Target: a lattice parameter a of 3.1474 Å for CoW2B2 (Immm), within 0.0010 Å. Calculations with PET-MAD-S 1.6 in UPET 0.3.1 search over pressure. Available settings for runs: 0, 2, 4 and 6 GPa, and none in between.

The search starts at 0 GPa and gets 3.1612 Å. The current value is too high. As pressure usually shortens the lattice parameters, the search steps to 2 GPa and obtains 3.1543 Å.

The last two runs, joined by a straight line, point to about 4.0 GPa. 4 GPa is the closest available and gives 3.1477 Å. The result lies within tolerance, and the search is complete after three runs.